### Setting the strain along [0001] under uniaxial stress to match a wanted volume per atom for Cd2SeS (P3m1)

We want to find the strain along [0001] under uniaxial stress at which Cd2SeS (P3m1) has a volume per atom of 26.383 Å³, give or take 0.010 Å³. The runs use Stillinger-Weber in LAMMPS. The set of settings that can be run is fixed to 0, +0.5, +1 and +1.5 %.

To begin, we calculate at 0 %. The result is 26.230 Å³. Running +1 % next gives 26.382 Å³. This setting was chosen because the value was too low and stretching a crystal usually gives it more volume. Since the value is within the tolerance, the workflow stops at this point.